At which biaxial strain in the (110) plane does the minimum optical phonon frequency of Pt2Si (I4/mmm) equal 106 cm⁻¹, within 2 cm⁻¹? The question is answered by PBEsol calculations in VASP 6.6.1. The admissible settings for a run are limited to 0, +1.2, +2.4 and +3.6 %.

Starting at 0 %, the calculation gives 137 cm⁻¹. At the limit of the range the value obtained was higher than required. The search therefore moves inward to +1.2 %, for which the calculation gives 128 cm⁻¹.

Drawing a straight line through the two latest results gives about +4.1 % for the target. The run is made at +3.6 %, the nearest available setting, and yields 107 cm⁻¹. As this is within the tolerance of the target value, no further runs were made. The search required three runs.